Tuning the density of Ti3V2Si3 (P6_3/mcm) by share of V replaced by W

The task is to find the share of V replaced by W at which Ti3V2Si3 (P6_3/mcm) has a density of 4.80 g/cm³, to within 0.20 g/cm³. The calculations use optB88-vdW in CP2K 2026.2. Only the settings 0, 25, 50, 75 and 100 % are available for runs.

At 25 %, the first calculation yields 5.60 g/cm³.
Too high, but a single point does not tell the direction. The second run, at 0 %, gives 4.73 g/cm³.
The target is reached at 0 %, with 4.73 g/cm³. This took two runs.